The task is to find a crystal among 15 crystals of space group P3m1 whose volume per atom is 31.438 Å³. A deviation of 0.800 Å³ is allowed. We calculate one candidate after another with PET-OMAD-S in UPET 0.3.1. The table below lists the candidates with their known mean atomic mass.

```
candidate     mean atomic mass (u)
MgZn3Se2S2                      55
Hf2NbC2N                        81
Zr5TaC4                         69
NbSi4C5                         27
SrAlSiH                         36
MgGeSb2                         85
Al3Ga2BSb6                      80
Zn2Cd4Se3S3                     76
ZnBe2Cd3Se5S                    71
SiSnC2                          43
Mg2AsI                          63
SrGaSiH                         47
Ga2In4As3N3                     72
Ga6SbAs2P3                      65
ScGaBN3                         28
```

For crystals of space group P3m1, earlier results link two properties. A higher mean atomic mass mostly comes with a larger volume per atom. We pick candidates with this in mind.

1. We begin with Al3Ga2BSb6, which gives 26.969 Å³.
2. Too low. We move to a higher mean atomic mass and choose MgGeSb2 (85 u). The result is 31.536 Å³.

This is the crystal we were looking for. The search stops here.